Let's find, for Ga3Pt2 (P-3m1), the share of Ga replaced by Sn at which the distance to the site's neighbours is 2.862 Å, allowing 0.006 Å either way. The calculations are done with PET-OMat-S in UPET. The runs available to us cover 0, 5.56, 11.11 and 16.67 %, and nothing in between.

Starting with 16.67 %, the result is 2.985 Å.

Look at where we started: an end of the range, and the value was already too high. Only one direction is left, so we go to 5.56 %, which gives 2.952 Å.

Since the step was in the right direction but too small, 0 % is next, and it gives 2.862 Å.

And that does it. At 0 % the value is 2.862 Å, close enough to 2.862 Å, and it took three runs.